Finding a crystal with a given minimum direct gap among crystals of space group R3

We search 10 crystals of space group R3 for one with a minimum direct gap of 2.174 eV. A deviation of up to 0.070 eV is accepted. Each candidate is calculated in turn with PBEsol+U in SIESTA 5.4.2. All structures had already been relaxed with PBE. This is a different method from the one used for the values. The following table gives one known value per candidate, the mean atomic mass.

```
candidate  mean atomic mass (u)
Mg2SiGeO6                 24.53
TiCd2GeO6                 44.13
Ti2CdGeO6                 37.68
Mg2SiSnO6                 29.14
TiZn2GeO6                 34.73
MgTi2GeO6                 28.87
Mg2TiSiO6                 22.06
TiBe2GeO6                 23.45
Li2TiWO6                  34.16
Ti2ZnGeO6                 32.97
```

Earlier results for crystals of space group R3 show a pattern. Those with a higher mean atomic mass mostly have a smaller minimum direct gap. This guides our choice among them. The search begins with TiBe2GeO6, which gives 3.395 eV. This result is too high. A crystal with a higher mean atomic mass is tried next. That is Li2TiWO6, with a mean atomic mass of 34.16 u. It gives 3.006 eV. The value lies above the target. So the next candidate should have a higher mean atomic mass. We take TiCd2GeO6, whose mean atomic mass is 44.13 u. The result is 2.210 eV. This crystal meets the target within the tolerance. No further candidates are needed.